Matching a required mean nearest-neighbour distance within crystals of space group Amm2

The search covers 14 crystals of space group Amm2. Target: a mean nearest-neighbour distance of 2.2083 Å, tolerance 0.0200 Å. Each candidate is calculated separately with WC in SIESTA. The candidates and their known mean atomic mass values are as follows.

| candidate | mean atomic mass (u) |
|---|---|
| WMoO6 | 46.97 |
| NbTlF8 | 44.93 |
| Sr2ZrTiO6 | 41.03 |
| Nb3Mo2CN4 | 53.87 |
| KMg3ZnAsO3 | 33.37 |
| Ta3VSe10 | 98.82 |
| Hf2NiCu | 119.80 |
| BaSrZn2O4 | 52.46 |
| Ta2Cu2P3Cl3 | 68.83 |
| AlGa7Pt4 | 107.95 |
| K2Ta2P3Cl3 | 63.94 |
| Sr2TaBiO6 | 66.12 |
| TiSnPb2O6 | 67.70 |
| GaCuS2 | 49.35 |

For crystals of space group Amm2, earlier results show that those with a higher mean atomic mass mostly have a larger mean nearest-neighbour distance. The next candidate is chosen on this basis.

The search starts with AlGa7Pt4, which gives 2.5656 Å. The result is above the target, so the next candidate has a lower mean atomic mass: Ta2Cu2P3Cl3, at 68.83 u. It gives 2.3946 Å. The last value is too high. Moving to a lower mean atomic mass, the next candidate is WMoO6, with 46.97 u. It gives 1.8057 Å. Joining the last two results by a straight line gives a mean atomic mass of roughly 61.91 u for the target. The closest candidate left is K2Ta2P3Cl3, with 63.94 u. It gives 2.6186 Å. From a straight line through the two latest results, the target corresponds to a mean atomic mass of about 55.37 u. The next candidate is Nb3Mo2CN4, at 53.87 u, with a result of 2.2003 Å. This crystal is the one sought. The search is complete.